# A target density among crystals of space group Fm-3m

A density of 2.240 g/cm³, within 0.200 g/cm³, is sought among 13 crystals of space group Fm-3m. Candidates are calculated one after another with PBE in VASP 6.6.1.

The table lists the candidates with their known mean atomic mass.

| candidate | mean atomic mass (u) |
|---|---|
| MgTl2PtC6N6 | 49 |
| Mn3Ag | 68 |
| Nb3C | 73 |
| Cs2LiMoF6 | 48 |
| LiPS3 | 27 |
| K2MgGaC6N6 | 21 |
| Tl2B6Te | 67 |
| Be7Hg | 33 |
| IrGeF6 | 47 |
| Zr2PdO6 | 43 |
| B3C | 11 |
| SnO3 | 42 |
| Ti3H | 36 |

The search was guided by earlier results for crystals of space group Fm-3m. In these, the density is mostly higher where the mean atomic mass is higher. The first candidate is Tl2B6Te. Its density is 6.937 g/cm³. The result is too high. The next crystal, LiPS3, has a lower mean atomic mass of 27 u. It yields 2.317 g/cm³. The crystal meets the condition. The search took two runs.